Calculations with PBE, run in Quantum ESPRESSO, are used to find the biaxial strain in the (0001) plane that brings the density of AlBN2 (P3m1) to 3.48 g/cm³, allowing 0.01 g/cm³ either way. The choice is limited, as the calculations can be carried out only at -3.6, -2.4, -1.2 and 0 %.

The opening run is made at 0 % and returns 3.26 g/cm³.

Because stretching a crystal usually lowers its density, a value that is too low points towards −2.4 %. Running that setting yields 3.40 g/cm³.

Drawing a straight line through the two most recent results puts the target near −3.8 %. We run at −3.6 %, the closest setting on offer, and get 3.47 g/cm³.

That is within the tolerance, so the search stops here.